The target is a mean nearest-neighbour distance of 2.805 Å ± 0.002 Å for AuSn (NiAs type). The shear strain between [0001] and [11-20] is varied, and each setting is evaluated with PBEsol in the unnamed plane-wave code. Only the settings 0, +1.5, +3 and +4.5 % can be used for the runs.

An initial calculation at +4.5 % resulted in 2.793 Å.

The first run was made at the extreme end of the available settings, and its result was too low. Only settings on one side therefore remain, and +3 % was taken next. It gave 2.800 Å.

A straight line through the last two runs reaches the target at about +1.9 %. The nearest available setting, +1.5 %, gave 2.808 Å.

Neither +1.5 % nor +3 % gives a result within the tolerance of the target, although 2.805 Å lies between the two. No further settings are available between them. The best result is 2.808 Å, obtained with +1.5 %, and the target corresponds to about +2.1 % on a straight line between the two results.

All runs described above are listed in the following table in the order in which they were carried out.

| strain (%) | mean nearest-neighbour distance (Å) |
|---|---|
| 4.5 | 2.793 |
| 3 | 2.800 |
| 1.5 | 2.808 |